The question is at which biaxial strain in the (100) plane the density of Al2GaIn2P5 (Cm) reaches 3.572 g/cm³, within 0.005 g/cm³. Calculations with MACE-MPA-0 in MACE 0.3.16 answer it. No runs can be made at settings other than 0, +0.75, +1.5 and +2.25 %.

A first run at 0 % gives 3.671 g/cm³. The last result was too high. It follows from physics that stretching a crystal usually lowers its density. The search accordingly proceeds to +1.5 %. The run gives 3.605 g/cm³. The last two results define a straight line. It meets the target near +2.25 %. The next run is at +2.25 %, the nearest available setting, and gives 3.573 g/cm³. The tolerance is met. The search concludes with three runs in total.